## Selecting among indium-doped crystals by their substitution energy

Which of 10 indium-doped crystals has a substitution energy of 0.89 eV, within 0.06 eV? The substitution energy was calculated for one candidate at a time with PBEsol in VASP. Values of the change in volume per atom from earlier calculations are available for all candidates and are shown in the table.

```
candidate  crystal structure                      defect  change in volume (%)
Nb3Al5                  Pmmm  In-doped, cell of 32 atoms                 1.069
Mg3ZnS4                P-6m2  In-doped, cell of 32 atoms                 2.462
NbSnS2              P6_3/mmc  In-doped, cell of 32 atoms                -0.093
Ba3SrSi8                C2/m  In-doped, cell of 36 atoms                 1.631
Al9Co7                 Pm-3m  In-doped, cell of 32 atoms                 2.039
SiGeO4                C222_1  In-doped, cell of 24 atoms                 5.396
GaAlSb2                   Pm  In-doped, cell of 24 atoms                 1.674
Zr3Au                  Pm-3n  In-doped, cell of 32 atoms                 0.780
Zr10Sn7                P-31m  In-doped, cell of 34 atoms                -0.055
Al6CuPt               P4/mmm  In-doped, cell of 32 atoms                 1.868
```

Within indium-doped crystals, the change in volume per atom and the substitution energy have mostly risen together in earlier results, those with a larger change in volume per atom having a higher substitution energy. The next candidate is chosen accordingly.

1. The search begins with In-doped SiGeO4, which gives 3.52 eV.
2. To lower the result, a candidate with a smaller change in volume per atom is needed. In-doped Ba3SrSi8, at 1.631 %, gives 0.31 eV.
3. Linear estimate from the last two points: target at a change in volume per atom of about 2.311 %. Closest remaining candidate: In-doped Mg3ZnS4, at 2.462 %. Result: 0.89 eV.

Since the value is within the tolerance, this crystal is identified as the one sought, and no further candidates need to be examined.